Target: a volume per atom of 31.702 Å³ (tolerance 0.400 Å³) among 10 crystals of four elements. I run r2SCAN in VASP on one candidate after another. Known mean atomic mass of each candidate:

| candidate | mean atomic mass (u) |
|---|---|
| Al6NiRh2Ru3 (Cmmm) | 60.80 |
| VW2Si3Ge3 (I4mm) | 80.09 |
| Cd2HgTe2S (Imm2) | 118.78 |
| Ag5PS4Cl2 (Amm2) | 64.12 |
| TaNbSbAs (Cm) | 117.63 |
| ZrHf2TiN4 (C2/m) | 69.01 |
| TiNb3Al2Rh6 (P-3m1) | 83.17 |
| BaTi2PbO6 (P4/mmm) | 53.63 |
| K2TaBiO6 (P4/mmm) | 56.41 |
| Cu2Pt2TeS3 (I4/mmm) | 92.63 |

For crystals of four elements, earlier results suggest that the volume per atom is mostly larger where the mean atomic mass is higher. I pick candidates on that basis. For ZrHf2TiN4, the first candidate, the volume per atom is 11.238 Å³. That is below the target. I move to a higher mean atomic mass and take TaNbSbAs (117.63 u), which gives 19.303 Å³. Below target, so I go to Cd2HgTe2S, with a higher mean atomic mass of 118.78 u, and get 31.921 Å³. This crystal meets the target of 31.702 Å³, and the search is over.